Calculations with mBEEF in VASP are used to find which of 9 crystals that contain titanium reaches a mean nearest-neighbour distance of 2.52 Å, within 0.02 Å. We go through the candidates one by one. The table below gives the mean atomic mass of each candidate, which is known in advance.

| candidate | structure | mean atomic mass (u) |
|---|---|---|
| TiNbAlC | P-3m1 | 44.94 |
| TiRh | P4/mmm | 75.39 |
| TiSiO4 | I-4 | 23.32 |
| TiAlWC | P-3m1 | 67.67 |
| Zr2TiNbN2 | Amm2 | 58.54 |
| SrEuTi2O6 | I-42m | 43.13 |
| TiNbSi | P-62m | 56.29 |
| TiNi4Ge3 | Im-3m | 62.57 |
| TiRhAs | half-Heusler | 75.23 |

Among crystals that contain titanium, a higher mean atomic mass has mostly gone with a larger mean nearest-neighbour distance in earlier results. This helps us decide which candidate to try.

The search opens with Zr2TiNbN2, whose mean nearest-neighbour distance turns out to be 2.14 Å.

That is too low, so next we pick a crystal with a higher mean atomic mass: TiRh, at 75.39 u. It gives 2.68 Å.

The last two results define a straight line. It reaches the target at a mean atomic mass of roughly 70.40 u, so we take TiAlWC, with 67.67 u. The result is 2.26 Å.

Following the straight line through the last two results leads to a mean atomic mass near 72.45 u. The best match left is TiRhAs, at 75.23 u. Its value is 2.52 Å.

We are now within the tolerance, so this is the crystal the search was meant to find.